To find the strain along the line at right angles to a shortest lattice vector under uniaxial stress that gives BiSb3Te3Se3 (single layer) a band gap of 1.12 eV (within 0.01 eV), I ran GPAW with HSE06@PBE at several settings. All crystal structures come from an earlier relaxation with PBEsol. We can only run it at 0, +1, +2 and +3 %.

First I tried 0 %. The result was 1.28 eV. My first run was at an end of the range. The value came out too high. That leaves settings on one side only, so I moved to +1 %. It gives 1.21 eV. A straight line through the last two runs reaches the target at about +2.3 %. The nearest available setting is +2 %. It gave 1.12 eV. This lies within the tolerance of the target. The search took three runs.